**Finding the right biaxial strain in the (100) plane for a chosen density in Si3Ge3N8 (Pm)**

The question here is which biaxial strain in the (100) plane brings the density of Si3Ge3N8 (Pm) to 4.323 g/cm³, within 0.008 g/cm³. We answer it with PET-MAD-S 1.6 calculations in UPET. The choice is limited to the settings that can actually be calculated, namely -0.75, 0, +0.75 and +1.5 %.

We start at 0 % and get 4.342 g/cm³. The value so far is too high. Since stretching a crystal usually lowers its density, the next setting to try is +1.5 %, which gives 4.265 g/cm³. The target lies between the results at 0 % and +1.5 %, so the next run is at +0.75 %, in between. It gives 4.303 g/cm³. No setting hits the target. The target of 4.323 g/cm³ lies between the results for 0 % and +0.75 %, two neighbouring settings, yet neither comes within the tolerance. The closest is 0 %, at 4.342 g/cm³. A straight line between the two results would reach the target at about +0.37 %.